A target minimum direct gap among crystals that contain gallium

Among 9 crystals that contain gallium, a crystal with a minimum direct gap of 1.38 eV within 0.10 eV is sought. The minimum direct gap is calculated for one candidate at a time, with SCAN in VASP 6.6.1. The crystal structures had been relaxed beforehand with r2SCAN.

Each candidate is listed below with its known mean atomic mass.

| candidate | mean atomic mass (u) |
|---|---|
| AlGa4As2P3 (R3m) | 54.86 |
| AlGaIn2N4 (R3m) | 47.80 |
| GaAs (zinc blende) | 72.32 |
| AlGa5As2P4 (P3m1) | 54.11 |
| Li4AlGa3O8 (P1) | 24.49 |
| GaAl3N4 (Pm) | 25.84 |
| AlGaIn2P4 (R3m) | 56.28 |
| AlGaCu2Te2Se2 (C2) | 79.62 |
| AlGaIn2As4 (R3m) | 78.25 |

For crystals that contain gallium, earlier results indicate that the minimum direct gap is mostly smaller where the mean atomic mass is higher. Candidates are chosen accordingly.

Calculation of the first candidate, AlGaIn2P4, yields 1.24 eV. A lower mean atomic mass is sought because the last value is too low. The candidate AlGa4As2P3 (54.86 u) is taken and gives 1.44 eV. This crystal is therefore the one sought, and the search ends after two runs.